Among 9 crystals of four elements, we look for one with a band gap of 3.53 eV, to within 0.10 eV. Candidates are calculated one after another with r2SCAN in GPAW 26.7.0.

For each candidate, the mean nearest-neighbour distance is already available from previous calculations:

| candidate | structure | mean nearest-neighbour distance (Å) |
|---|---|---|
| CoPdPtW | Pmmm | 2.696 |
| Ge2Sn4Te3Se3 | P2/m | 3.005 |
| Al3Co4SiGe4 | I-42m | 2.390 |
| CsZnAs3O6 | R3 | 1.901 |
| ZnCd3Se2S2 | Cm | 2.468 |
| Na2LiScF6 | Fm-3m | 2.137 |
| InCu2BS4 | I-4 | 2.108 |
| ScAgTeS | I2_12_12_1 | 2.572 |
| ZrCo6Si3Ge3 | P-6m2 | 2.379 |

For crystals of four elements, earlier results indicate that the band gap is mostly smaller where the mean nearest-neighbour distance is larger. The choice of candidates follows this trend.

1. The search begins with ZrCo6Si3Ge3, which gives 0.00 eV.
2. The value is below the target. The next candidate, CsZnAs3O6, has a smaller mean nearest-neighbour distance of 1.901 Å and yields 3.47 eV.

This is the crystal that was looked for. The search took two runs.